Which of these 11 crystals that contain palladium has a density of states near the Fermi level of 0.21 states/eV per atom, within 0.05 states/eV per atom? We calculate the density of states near the Fermi level for one candidate at a time, using SCAN in VASP. Here is the mean nearest-neighbour distance for each candidate, as found in earlier calculations:

```
candidate    structure  mean nearest-neighbour distance (Å)
ZrPd3       Cu3Au type                                2.817
HfPd         CsCl type                                2.838
Al3Pd2           P-3m1                                2.518
MgPd3       Cu3Au type                                2.766
Pd2Pt2SiGe        Pmmm                                2.452
Co3Pd            P-6m2                                2.459
TiPd         CsCl type                                2.725
Hf2Al3Pd          R-3m                                2.708
PdRh            P4/mmm                                2.705
Pd6SiGe2           P-6                                2.460
NiCuPdSn         F-43m                                2.642
```

Earlier results for crystals that contain palladium show that those with a larger mean nearest-neighbour distance mostly have a higher density of states near the Fermi level. We use this to guide our choice. For NiCuPdSn, the first one we try, the density of states near the Fermi level is 0.48 states/eV per atom. The value is above the target. We move to a smaller mean nearest-neighbour distance and pick Al3Pd2, with 2.518 Å, which gives 0.21 states/eV per atom. We have found our crystal, so the search is finished.